We look for a crystal among 9 gold-doped crystals whose change in volume per atom is 1.966 %, to within 0.200 %. Each candidate is calculated separately with MACE-MPA-0, using MACE.

The table below lists the distance to the site's neighbours of each candidate, known from earlier calculations.

```
candidate    crystal structure                      defect  mean distance to neighbours (Å)
Sr2PdO3                   Immm  Au-doped, cell of 30 atoms                           2.0744
FeAl2O4                 spinel  Au-doped, cell of 28 atoms                           2.1758
HfCoNiSi2                 C2/m  Au-doped, cell of 30 atoms                           2.4252
SrAl2GaSi                P-3m1  Au-doped, cell of 40 atoms                           2.5738
MgZn6Te2Se5                R3m  Au-doped, cell of 42 atoms                           2.7088
Ag                         fcc  Au-doped, cell of 27 atoms                           2.9429
Co                         hcp  Au-doped, cell of 36 atoms                           2.5759
Mg2Sn3O8                P6_3mc  Au-doped, cell of 26 atoms                           2.3190
BeTeO4                     I-4  Au-doped, cell of 30 atoms                           2.0390
```

Earlier results for gold-doped crystals show that those with a larger distance to the site's neighbours mostly have a smaller change in volume per atom. This guides the choice of the next candidate. Run 1: Au-doped MgZn6Te2Se5, which gives 0.461 %. We are below the target and go to a smaller distance to the site's neighbours: the calculation for Au-doped SrAl2GaSi, with a distance to the site's neighbours of 2.5738 Å, yields -0.120 %. The result for Au-doped SrAl2GaSi moved away from the target, against the rule of thumb. So the distance to the site's neighbours is not all that counts. We continue the search. Since we are below the target, we move to a smaller distance to the site's neighbours. Au-doped Mg2Sn3O8, at 2.3190 Å, gives 4.225 %. A straight line through the two latest points gives a distance to the site's neighbours of about 2.4515 Å. The nearest candidate left is Au-doped HfCoNiSi2 (2.4252 Å), which gives 2.105 %. This is within tolerance: Au-doped HfCoNiSi2, with 2.105 % (target 1.966 %, four runs in total).